**Which of the crystals of space group Cm has the wanted effective electron mass**

We search among 9 crystals of space group Cm for one with an effective electron mass of 0.07 mₑ within 0.01 mₑ, computing one candidate after the other with PW91 in GPAW. We take the crystal structures from an earlier relaxation with r2SCAN.

For each candidate, the table gives the minimum direct gap known from earlier calculations.

\begin{tabular}{lr}
\hline
candidate & minimum direct gap (eV) \\
\hline
CaMg2CdTe4 & 1.8 \\
CaMg2CdO4 & 2.0 \\
Zn4TeSeS2 & 0.9 \\
CaMg2CdS4 & 2.6 \\
Cd4TeSeS2 & 0.4 \\
Y2ScInN4 & 1.4 \\
ScAlN2 & 2.7 \\
Mg4TeSeS2 & 2.0 \\
CaMg2CdSe4 & 2.0 \\
\hline
\end{tabular}

For crystals of space group Cm, earlier results link a larger minimum direct gap mostly to a larger effective electron mass. We pick candidates with this in mind.

1. The first candidate is Mg4TeSeS2, and its effective electron mass comes out as 0.24 mₑ.
2. The value lies above the target, so the next candidate has a smaller minimum direct gap: Y2ScInN4 at 1.4 eV, giving 0.38 mₑ.
3. Contrary to the rule, Y2ScInN4 lands further from the target, so other factors besides the minimum direct gap matter. We continue. Since the value is too high, we choose Cd4TeSeS2, with a smaller minimum direct gap of 0.4 eV, and obtain 0.07 mₑ.

Cd4TeSeS2 meets the target with 0.07 mₑ, after three runs.